Exercise: at which biaxial strain in the (001) plane does the volume per atom of CaTiO3 (I4/mcm) reach 11.28 Å³, within 0.03 Å³? We answer this with calculations using rigid-ion Morse in LAMMPS. A calculation is possible at -2.4, -1.2, 0, +1.2 and +2.4 %, but at no other setting.

The first run is at +1.2 %. It gives 11.44 Å³. We have a value that is too high. It is known that stretching a crystal usually gives it more volume. This points to −1.2 % as the next setting. That run gives 11.13 Å³.

Fit a straight line to the last two points. The target falls at about 0.0 %. So the next run is at 0 %. It gives 11.28 Å³. This meets the target of 11.28 Å³ within the tolerance. The search took three runs.

All runs so far are collected in the following table, in order.

```
strain (%)  volume per atom (Å³)
1.2                        11.44
−1.2                       11.13
0                          11.28
```